## Surface energy of films with (11-20) faces: locating a target value

Search among 14 films with (11-20) faces for a surface energy of 1.88 J/m², within 0.07 J/m². Each candidate is calculated separately with PET-OMat-S, using UPET. The following table lists the mean nearest-neighbour distance of each candidate, known from earlier calculations.

| candidate | crystal structure | film | mean nearest-neighbour distance (Å) |
|---|---|---|---|
| NiPdGe(11-20) | P3m1 | 8.1 Å | 2.4220 |
| ScInN2(11-20) | R-3m | 9.8 Å | 2.1678 |
| TaW2N3(11-20) | P-6m2 | 7.3 Å | 2.1259 |
| TaMoN2(11-20) | P6_3/mmc | 5.8 Å | 2.0668 |
| BaPt(11-20) | NiAs type | 10.0 Å | 2.9297 |
| PtTeS(11-20) | P3m1 | 7.7 Å | 2.4559 |
| GaInBiAs(11-20) | R3m | 8.8 Å | 2.6049 |
| Al3In2Sb5(11-20) | R3m | 6.7 Å | 2.7230 |
| In4As2PN(11-20) | R3m | 6.1 Å | 2.4418 |
| TaC(11-20) | WC type | 9.1 Å | 2.1619 |
| LiPd(11-20) | WC type | 5.5 Å | 2.6157 |
| Ga4CdAs4S(11-20) | R3m | 6.0 Å | 2.4449 |
| MgZnO2(11-20) | R-3m | 9.1 Å | 2.0553 |
| InAlSb2(11-20) | P3m1 | 4.5 Å | 2.6957 |

The choice is guided by earlier results for films with (11-20) faces: in these, a larger mean nearest-neighbour distance mostly comes with a lower surface energy. The search begins with Ga4CdAs4S(11-20), which gives 0.53 J/m². Too low. Next is a crystal with a smaller mean nearest-neighbour distance, namely TaMoN2(11-20) (2.0668 Å), which gives 2.13 J/m². Fitting a straight line to the last two results gives a mean nearest-neighbour distance of roughly 2.1259 Å. Of those left, TaW2N3(11-20) (2.1259 Å) is nearest, and its value is 1.91 J/m². This is the crystal that was looked for. The search took three runs.